We have been working through 13 crystals that contain niobium to find one with a density of states near the Fermi level of 0.475 states/eV per atom, within 0.040 states/eV per atom, by calculating the density of states near the Fermi level of each candidate in turn with PBE in Elk. All calculations start from structures that had previously been relaxed with r2SCAN.

The table below gives the mean atomic mass of each candidate, which was known before the search began.

| candidate | structure | mean atomic mass (u) |
|---|---|---|
| TaNbP2 | P4/mmm | 84 |
| Nb3Ge | Pm-3n | 88 |
| TaNbGe2 | P-6m2 | 105 |
| TaNbN2 | P4/mmm | 75 |
| TiNbCN | P4/mmm | 42 |
| NbMoCN | P4/mmm | 54 |
| NbAg | P4/nmm | 100 |
| Nb3Sn | Pm-3n | 99 |
| Nb2CN | P4/mmm | 53 |
| TaNbP2 | P-6m2 | 84 |
| Zr3NbN4 | Pm-3m | 53 |
| TiNbGe2 | Cmmm | 72 |
| TaNbC2 | P4/mmm | 74 |

For crystals that contain niobium, previous results indicate that the density of states near the Fermi level tends to be higher where the mean atomic mass is higher, and the choice of the next candidate followed this trend.

1. The first candidate was TaNbGe2, whose density of states near the Fermi level came out as 0.896 states/eV per atom.
2. This is too high, so we turned next to a crystal with a lower mean atomic mass, namely TaNbP2 (P4/mmm), whose mean atomic mass is 84 u. It gave 0.707 states/eV per atom.
3. The last two results, joined by a straight line, suggest a mean atomic mass of about 58 u. The nearest remaining candidate is NbMoCN (54 u), for which we found 0.562 states/eV per atom.
4. With the value above the target, we moved to Nb2CN, whose mean atomic mass of 53 u is lower, and found 0.450 states/eV per atom.

This is the crystal that was sought, so the search ended here after four runs.